## Selecting one of the crystals that contain carbon by its bulk modulus

This section describes how I searched 9 crystals that contain carbon for a bulk modulus of 105.06 GPa (within 6.00 GPa), computing the bulk modulus for each candidate in turn with SevenNet-0 in SevenNet 0.13.0. Each candidate's formation energy was already available from earlier calculations. I list them here.

| candidate | structure | formation energy (eV/atom) |
|---|---|---|
| ZrHfAl4C5 | R3m | -0.4398 |
| TaNbSiC | R3m | -0.5866 |
| ZrHfW2C4 | C2/m | -0.5060 |
| GeSnCO | R3m | 0.0112 |
| ZrTaSiC | R3m | -0.6920 |
| Si2Sn2C | R3m | 0.6262 |
| Si4GeC5 | R3m | -0.1398 |
| Hf4NbC5 | R-3m | -0.9229 |
| Ti2Si3C5 | P3m1 | -0.2623 |

Earlier results for crystals that contain carbon show that those with a higher formation energy mostly have a lower bulk modulus. I used this to guide the choice of the next candidate.

The bulk modulus of ZrTaSiC, the first candidate, is 167.32 GPa.

To bring the result down, I turned to Ti2Si3C5, which has a higher formation energy of -0.2623 eV/atom. Its result is 210.94 GPa.

The result for Ti2Si3C5 moved away from the target, contrary to the rule of thumb, so the formation energy is clearly not the only factor. I continued the search from here. Since the result exceeds the target, the next candidate has a higher formation energy. I took GeSnCO (0.0112 eV/atom) and obtained 102.89 GPa.

With this result, the crystal meets the target value 105.06 GPa, and no further candidates were needed.